The target is a minimum optical phonon frequency of 33 cm⁻¹ ± 1 cm⁻¹ for MoTeSe (P6_3mc). The pressure is varied, and each setting is evaluated with rev-vdW-DF2 in VASP. Calculations are available only at 0, 2, 4 and 8 GPa.

The first setting tested was 0 GPa, giving 27 cm⁻¹. A value that was too low was obtained with the first run, which used an extreme setting. Settings on one side only are left to be tried. 4 GPa was run next and yielded 37 cm⁻¹. From a straight line through the last two points, the target is expected at approximately 2.4 GPa, so the nearest available setting, 2 GPa, was used next, giving 33 cm⁻¹. This is within the tolerance of the target, and the search was ended after three runs.